## Finding the share of S replaced by Se at which ZrHfSi2S2 (P4mm) reaches a target mean nearest-neighbour distance

Finding the share of S replaced by Se at which the mean nearest-neighbour distance of ZrHfSi2S2 (P4mm) is 2.6159 Å, within 0.0030 Å, took several PBE calculations in the unnamed code, which I describe below. The settings open to us are 0, 25, 50, 75 and 100 %, and no other values can be run.

To begin with I tried 75 %, which gave 2.6542 Å. This was above the target, but with only one run I could not tell which direction to take, so I tried 25 % next and got 2.6212 Å. Since the last step helped but did not go far enough, I pushed on to 0 %, where the result was 2.6074 Å. No setting reached the target in the end. 0 % and 25 % are neighbours among the available settings, and 2.6159 Å lies between their results, yet neither result falls within the tolerance. The closer of the two is 25 %, with 2.6212 Å, and a straight line between them reaches the target at about 15 %.